This brief searches 9 crystals of the WC type for an elastic constant C44 of 20.1 GPa within 4.0 GPa. Candidates are calculated one by one with MACE-MPA-0 in MACE 0.3.16. Earlier calculations give the following volume per atom for each candidate.

\begin{tabular}{lr}
\hline
candidate & volume per atom (Å³) \\
\hline
WC & 10.234 \\
CrC & 8.176 \\
CuIr & 13.361 \\
NiPd & 13.368 \\
MoC & 10.280 \\
NbCu & 15.825 \\
FePd & 14.105 \\
NbN & 10.914 \\
TaC & 11.602 \\
\hline
\end{tabular}

Earlier results for crystals of the WC type show that those with a larger volume per atom mostly have a lower elastic constant C44, which guides the choice.

The first candidate is CrC, with an elastic constant C44 of 101.9 GPa.

The last result is too high, so a crystal with a larger volume per atom comes next: NbN, at 10.914 Å³. It gives 138.1 GPa.

Contrary to the rule of thumb, the result for NbN moves away from the target, so the volume per atom is only a rough guide. The search continues. As the value is above the target, NbCu is chosen next for its larger volume per atom of 15.825 Å³. It yields 20.6 GPa.

The search ends with this crystal, which meets the target after three runs.